A crystal with a chosen formation energy among crystals that contain cadmium

Among 12 crystals that contain cadmium, which one has a formation energy of -1.386 eV/atom to within 0.050 eV/atom? I find out by calculating candidates one by one with MACE-MPA-0, in MACE.

The following table collects the mean nearest-neighbour distances of the candidates, taken from earlier calculations.

```
candidate,structure,mean nearest-neighbour distance (Å)
MgCd2Se3,I-4m2,2.6479
GaCd2CuSe4,Cm,2.5082
CdGeH2O4,Pm,1.4150
CaZn10Cd,P6/mmm,2.6994
MgZnCd2O4,P3m1,2.0681
YCd4SbO4,P4/mmm,2.3720
CdTe,wurtzite,2.8799
CdCu2SiTe3Se,Cm,2.5142
MgCdGe2As4,P222_1,2.5225
MgCd4O5,R3m,2.1521
CdCu2SnSe2S2,Fmm2,2.4088
CdZnS2,R3m,2.4100
```

I choose candidates with the help of earlier results for crystals that contain cadmium: in these, the mean nearest-neighbour distance and the formation energy mostly rise together, so a larger mean nearest-neighbour distance points to a higher formation energy.

The first candidate is YCd4SbO4, and its formation energy comes out as -1.325 eV/atom.

To bring the value down I take MgCd4O5, whose mean nearest-neighbour distance of 2.1521 Å is smaller. It yields -1.430 eV/atom.

The search is complete after two runs, since this is the crystal sought.